Our question concerns LaScO3 (P3m1): which pressure yields a lattice parameter a of 3.6632 Å within 0.0010 Å? We proceed by running PBEsol calculations in VASP. Since calculations could be done at 0, 1.5, 3 and 4.5 GPa only, the question must be answered among these values.

The first run, at 1.5 GPa, gives 3.6713 Å. The value so far is too high. Since pressure usually shortens the lattice parameters, the next setting to try is 3 GPa, which gives 3.6631 Å. Since this is within the tolerance of the target value, the search is complete after two runs. Interpolation between the calculated points puts the setting for exactly 3.6632 Å at about 2.98 GPa.